What biaxial strain in the (11-20) plane puts the strain normal to the plane of ZnHgSeS (P3m1) at -1.3 %? Within 0.1 % is good enough. We try settings one by one with vdW-DF-C09 in SIESTA 5.4.2. We can't pick any setting we like. We can run at -1, -0.5, +0.5 and +1 %, and only there.

We start at +0.5 %. That gives -0.7 %. Our value is too high. Because a crystal that is stretched in a plane usually gets thinner across it, the next step is +1 %. It gives -1.3 %. That is inside the tolerance. We end the search after two runs.